To find a crystal among 14 crystals of space group I4/mcm with a volume per atom of 7.959 Å³ (within 0.900 Å³), I calculated candidates one at a time using PBEsol in the unnamed code.

Already known for every crystal is the mean atomic mass, given in the table below.

```
candidate  mean atomic mass (u)
Ta2Si                       130
In2Ni                        96
InS                          73
InTe                        121
Mg2Pt                        81
Mn2B                         40
Ni2B                         43
Ba3AlO5                      58
Al5Ir                        55
CsAgF3                       60
GaInSe2                      86
Pd2B                         75
InSe                         97
KLuTe2                      117
```

Going by earlier results for crystals of space group I4/mcm, those with a higher mean atomic mass mostly have a larger volume per atom. This guides which one to try.

Starting with KLuTe2, the result is 34.624 Å³. Since the result is above the target, I picked Ni2B, with a lower mean atomic mass of 43 u, and got 8.488 Å³. Close enough: this is the crystal that was wanted.